Which of the films that contain zinc has the work function we need

Among 17 films that contain zinc, the aim was to find one whose work function is 3.6 eV, give or take 0.1 eV. Each candidate was calculated in turn with PBE, using VASP 6.6.1. From earlier calculations, the mean nearest-neighbour distance of each candidate is as follows:

| candidate | crystal structure | film | mean nearest-neighbour distance (Å) |
|---|---|---|---|
| ZnCuS4(001) | P2_1/c | 5.9 Å | 2.184 |
| LiZn3(0001) | P6_3/mmc | 8.7 Å | 2.727 |
| Mn3Zn3Te4Se2(10-10) | – | 11 Å, Se at the surface | 2.782 |
| ZnAuPd2(101) | – | 9 Å, Au at the surface | 2.614 |
| Zn2GaNi3(110) | P4/mmm | 3.9 Å | 2.444 |
| ZnPtAs2(11-20) | R3m | 6.1 Å | 2.436 |
| Li2ZnPd4Sn(110) | – | 9 Å, Zn at the surface | 2.624 |
| LaZnNi(10-10) | P-62m | 6.3 Å | 2.688 |
| ZnNiSn2(10-10) | P-3m1 | 7.3 Å | 2.564 |
| ZrNbZn2(010) | Amm2 | 6.3 Å | 2.627 |
| Sr2ZnAg3(110) | – | 8 Å, Zn at the surface | 2.922 |
| ZnNiCuPt(110) | Pmm2 | 4.3 Å | 2.564 |
| ZnPd2(010) | Pnma | 4.2 Å | 2.598 |
| ZnCuS2(010) | Pmc2_1 | 13.0 Å | 2.272 |
| Mn2ZnNi(110) | P4/mmm | 4.1 Å | 2.472 |
| ZnAl4Pd(100) | I422 | 12.4 Å | 2.567 |
| ZnNi2Cu(110) | Heusler | 8.1 Å | 2.459 |

Earlier results for films that contain zinc show that those with a larger mean nearest-neighbour distance mostly have a smaller work function, and I used that to guide the choice.

Zn2GaNi3(110) was calculated first and gave a work function of 4.5 eV. Too high, so I moved to a crystal with a larger mean nearest-neighbour distance, namely ZrNbZn2(010) (2.627 Å), which gave 3.6 eV. So this is the crystal in question, and the search ended after two runs.